Calculations with PBEsol in GPAW are used to find the biaxial strain in the (0001) plane at which the density of states near the Fermi level of TaSnSe4 (P-3m1) comes to 0.39 states/eV per atom, within 0.01 states/eV per atom. The crystal structures had been relaxed with PBE+D3(BJ) before these calculations were made. The choice of setting is confined to -3, -1.5, 0, +1.5 and +3 %, as runs cannot be performed anywhere else.

A first run was made at 0 %, giving 0.34 states/eV per atom. A second run at +3 % was needed, because the value was too low and one run alone gives no direction. It yielded 0.40 states/eV per atom. The result lies within the tolerance of the target, and no further runs are made. In total, two runs were required. Interpolation between the runs places the exact value of 0.39 states/eV per atom at about +2.50 %.